The goal was to identify which of 10 crystals of space group R3 has a minimum direct gap of 4.564 eV to within 0.100 eV. For this purpose, the minimum direct gap was calculated with PBEsol in the unnamed plane-wave code, one candidate after another.

The table below lists the volume per atom of each candidate, as known from earlier calculations.

| candidate | volume per atom (Å³) |
|---|---|
| AlGa2InS6 | 18.66 |
| Ti3Cu2P6TeO24 | 12.70 |
| Ga7As3P4 | 21.14 |
| Al7As6P | 22.48 |
| Mg2SiGeSe6 | 21.59 |
| ScGa2InO6 | 10.88 |
| Sr2CaGa3Ge3H3 | 18.03 |
| KLiTaNbO6 | 12.43 |
| Sc2AlInO6 | 11.03 |
| Sc3AlO6 | 10.69 |

For crystals of space group R3, a larger volume per atom has mostly been found alongside a smaller minimum direct gap in earlier results, which informed the order in which candidates were examined.

For the first candidate, Mg2SiGeSe6, we obtain a minimum direct gap of 0.484 eV.

The value falls short of the target, and we therefore selected Sc3AlO6, whose volume per atom of 10.69 Å³ is smaller. Its calculation gives 4.501 eV.

The crystal thus meets the target of 4.564 eV within the tolerance and is the one the search was aimed at.